For Ti3NiSi4 (Pmc2_1), the mean nearest-neighbour distance depends on the biaxial strain in the (001) plane. The search seeks a mean nearest-neighbour distance of 2.4208 Å, within 0.0010 Å. The calculations use UPET 0.3.1 with PET-MAD-S 1.6. Runs can be made at -1, -0.5, 0, +0.5 and +1 % only.

The search starts at 0 %. This gives 2.4274 Å. The last result was too high. In general, stretching a crystal usually moves its atoms apart. This led to −0.5 % as the next setting, with a result of 2.4205 Å. This is close enough to the target. The search took two runs in all.